## Adjusting the biaxial strain in the (0001) plane to set the minimum direct gap of BaHfSi3O9 (P-6c2)

The task here is to find the biaxial strain in the (0001) plane at which the minimum direct gap of BaHfSi3O9 (P-6c2) comes to 5.226 eV, within 0.020 eV. We answer it by calculation with BLYP in Quantum ESPRESSO. The crystal structures had been relaxed beforehand with another method, r2SCAN. We are restricted to the settings -0.8, 0, +0.8 and +1.6 %, since these are the only ones for which calculations can be run.

Starting at 0 %, we find 5.101 eV. This is too low, and a single run does not tell us in which direction to move, so a second run is made at +0.8 %. It gives 4.974 eV. The last two runs, joined by a straight line, point to roughly -0.79 %. At -0.8 %, the nearest available setting, the result is 5.216 eV. That is within the tolerance, and the search stops here.